A search was made for the strain along [11-20] under uniaxial stress at which the volume per atom of WS2 (P6_3/mmc) equals 17.398 Å³ to within 0.020 Å³, using GFN1-xTB as implemented in tblite 0.8.0. Calculations are available only at 0, +1, +2 and +3 %, so the search is confined to these settings.

The search begins at 0 %, where the value is 17.074 Å³. Because stretching a crystal usually gives it more volume, a result that is too low points to the side of the range where +1 % lies, and the run at that setting gave 17.192 Å³. A linear estimate based on the two most recent runs places the target near +2.7 %, so the next calculation is made at +3 %, the closest available setting. It yields 17.409 Å³. That result falls within the tolerance, which brought the search to an end.

The following table gathers all of the runs described above, arranged in the order in which they were made.

```
strain (%)  volume per atom (Å³)
0                         17.074
1                         17.192
3                         17.409
```